Which of 8 crystals of space group P-31m has a Young's modulus of 154.48 GPa, within 10.00 GPa? Calculations in UPET 0.3.1 with PET-MAD-S 1.6 answer this, one candidate after another.

Earlier calculations give the formation energy of each candidate. The table lists them.

```
candidate    formation energy (eV/atom)
NbMoN2                          -0.8576
Zr10AlGaSi6                     -0.7944
Zr10ZnCdPb6                     -0.4065
Zr10AlGaPb6                     -0.4958
Ta2C                            -0.6917
Zr10AlGaSb6                     -0.8396
Ta2N                            -1.0499
Nb5MoN6                         -1.0575
```

Among crystals of space group P-31m, a higher formation energy mostly goes with a lower Young's modulus. Earlier results show this. We use it to choose the next candidate. The search begins with Ta2C, which gives 354.50 GPa. The value lies above the target. So the next candidate should have a higher formation energy. We take Zr10ZnCdPb6, whose formation energy is -0.4065 eV/atom. The result is 139.03 GPa. By a straight line through the last two results, the target lies near a formation energy of -0.4269 eV/atom. We take Zr10AlGaPb6, whose formation energy of -0.4958 eV/atom is closest among those left. It gives 145.21 GPa. The result lies within the tolerance. So this is the crystal sought.